Calculations with CP2K 2026.2, using LDA, are employed to determine the strain along [001] under uniaxial stress at which the volume per atom of NiCu5Sn2 (Pmm2) equals 13.274 Å³ to within 0.007 Å³. Calculations are, however, available only at -1.2, 0, +1.2 and +2.4 %, so the answer must be drawn from these settings alone.

The calculation at 0 % returns 13.220 Å³. It is known that stretching a crystal usually gives it more volume. As the result obtained so far is too low, the search moves accordingly to +1.2 %, where the value is 13.270 Å³. The target of 13.274 Å³ is thereby met to within the tolerance, and the search stops here.